### Finding the right biaxial strain in the (001) plane for the in-plane stress of ZnAl2O4 (spinel)

The in-plane stress of ZnAl2O4 (spinel) should come to −7.963 GPa, within 0.700 GPa. The question is which biaxial strain in the (001) plane achieves this, and revPBE calculations in SIESTA 5.4.2 settle it. Runs were possible at a fixed set of values, namely -3, -1.5, +1.5 and +3 %.

A first run at +3 % returns 6.605 GPa.
So far the value is too high. Physics tells us that more stretching needs more tensile stress. That points the search toward −1.5 %. The run there gives −3.823 GPa.
Drawing a straight line through the last two results points to about −3.3 %. The closest setting we can use is −3 %. It gives −7.959 GPa.
This meets the target closely enough, and the search ends.